The aim is to find, among 12 crystals of three elements, a crystal whose longitudinal speed of sound equals 4.2 km/s to within 0.1 km/s. Candidates are evaluated successively by PET-OMAD-S calculations with UPET.

Known values of mean atomic mass for the candidates are given below.

```
candidate  structure  mean atomic mass (u)
WSnO5         Pmc2_1                  54.6
W2MoO9         P-3m1                  50.6
ZnSnAs2        I-42d                  83.5
ScGaNi2      Heusler                  58.0
Y2TlAg       Heusler                 122.5
ScCu2Si2      I4/mmm                  45.6
InCuO2          R-3m                  52.6
AlInTe2       I4/mcm                  99.3
SnPb4S5         Immm                 110.8
Ga3BAs4        P-43m                  65.0
RbMgBi        P4/nmm                 106.3
Sr4IBr7           Cm                  86.4
```

For crystals of three elements, prior data suggest that the mean atomic mass and the longitudinal speed of sound move in opposite directions: a higher mean atomic mass mostly coincides with a lower longitudinal speed of sound. This relation is used to guide the search.

We begin with W2MoO9, for which the longitudinal speed of sound comes out as 8.0 km/s.

The result being too high, the search proceeds to SnPb4S5, whose mean atomic mass of 110.8 u is higher. It returns 3.5 km/s.

The linear estimate based on the preceding two results gives a mean atomic mass of roughly 101.4 u. We therefore calculate AlInTe2 (99.3 u), the closest remaining candidate, and obtain 2.9 km/s.

The result for AlInTe2 moved away from the target, contrary to the rule of thumb, indicating that the mean atomic mass is not the only factor. The search continues. With the result too low, ZnSnAs2 is selected for its lower mean atomic mass (83.5 u). Its calculated value is 4.2 km/s.

Its result meets the target of 4.2 km/s, so this is the crystal that was looked for.